The question here is which of 11 crystals of space group P3m1 has a bulk modulus of 75.3 GPa, within 7.0 GPa. We calculate the bulk modulus one candidate at a time with MACE-MPA-0 in MACE 0.3.16.

The table below lists the mean nearest-neighbour distance for each candidate, taken from earlier calculations.

| candidate | mean nearest-neighbour distance (Å) |
|---|---|
| Ga8Sb3As3P2 | 2.496 |
| Co3Ag5PdSn3 | 2.695 |
| CaZnCdS3 | 2.498 |
| ScAgSO | 2.248 |
| NbMoN | 2.127 |
| ZnSiCS | 2.058 |
| Al2Ni2Cu | 2.405 |
| Co2Ag5Pd2Sn3 | 2.679 |
| MgZn4CdO6 | 2.015 |
| Al3SbP2 | 2.417 |
| TiCrMoN3 | 2.078 |

To choose the next candidate, we lean on earlier results for crystals of space group P3m1, which show that those with a larger mean nearest-neighbour distance mostly have a lower bulk modulus. We start with CaZnCdS3, and its bulk modulus comes out as 45.0 GPa. This is below the target. The next crystal is Al2Ni2Cu, whose mean nearest-neighbour distance of 2.405 Å is smaller. It gives 123.5 GPa. From the last two results, a straight line says we need a mean nearest-neighbour distance of roughly 2.462 Å. Among the remaining crystals, Ga8Sb3As3P2 is nearest with 2.496 Å. Its result is 57.3 GPa. Linearly, the last two results point to a mean nearest-neighbour distance near 2.471 Å. The closest candidate still open is Al3SbP2 at 2.417 Å, which gives 78.2 GPa. This is the one, so we stop the search here.